### Adjusting the pressure to set the change in volume per atom of Zn2PbSbP (P4mm)

For Zn2PbSbP (P4mm), the goal is a change in volume per atom of −6.5 % within 0.3 %, and PBE calculations in VASP are used to find the pressure that achieves it. Only the settings 1, 2, 3 and 4 GPa were available for the calculations, and any answer must be drawn from them.

A first calculation at 1 GPa gives −2.3 %.
With the first run at a limit of the range and its value too high, the search could move in one direction only. It turned next to 2 GPa, and the result was −4.5 %.
From the last two runs, a linear estimate puts the target at roughly 2.9 GPa. At 3 GPa, the closest setting available, the result is −6.5 %.
That is close enough to the target of −6.5 %, and the search is complete after three runs.

The table below lists every run described above, in the order in which it was made.

```
pressure (GPa)  change in volume (%)
1                               −2.3
2                               −4.5
3                               −6.5
```